The question to be answered is which of 14 crystals of space group R3m has a Young's modulus of 123.00 GPa, within 10.00 GPa. The Young's modulus is calculated for one candidate at a time with PET-OMat-S in UPET. Earlier calculations give the volume per atom of the candidates, which is tabulated below.

```
candidate    volume per atom (Å³)
Co3Ni3Pt                   11.760
ScIn3B3                    21.172
InBSbP                     22.290
AlBSbAs                    21.152
Be4CdTeS4                  18.007
MgZnSe2                    25.293
Ta3VCrC5                   10.315
Al3GaSb3P                  27.615
Al2Ga2SbAs3                25.233
Li3Hf2Ir3B                 13.941
BeCd4Te4Se                 32.230
In2SbP                     31.362
Zr2Hf2CN3                  12.142
Al2Ga2InAs5                24.828
```

For crystals of space group R3m, earlier results indicate that the Young's modulus is mostly lower where the volume per atom is larger. This trend is used in choosing the next candidate. For Ta3VCrC5, taken first, the Young's modulus comes out as 421.81 GPa. Since the result exceeds the target, the next candidate should have a larger volume per atom. Al3GaSb3P is chosen (27.615 Å³), and 77.83 GPa is obtained. A straight-line estimate gives a volume per atom of approximately 25.343 Å³ for the target. Of the candidates left, MgZnSe2 lies nearest, at 25.293 Å³, and a value of 53.87 GPa is found. The result for MgZnSe2 has moved away from the target, contrary to the rule of thumb, so the volume per atom is evidently not all that matters. The search is nevertheless continued. As the result is too low, AlBSbAs is taken next, its volume per atom of 21.152 Å³ being smaller. The calculation gives 125.86 GPa. This crystal meets the target within the tolerance, and no further candidates are examined after four runs.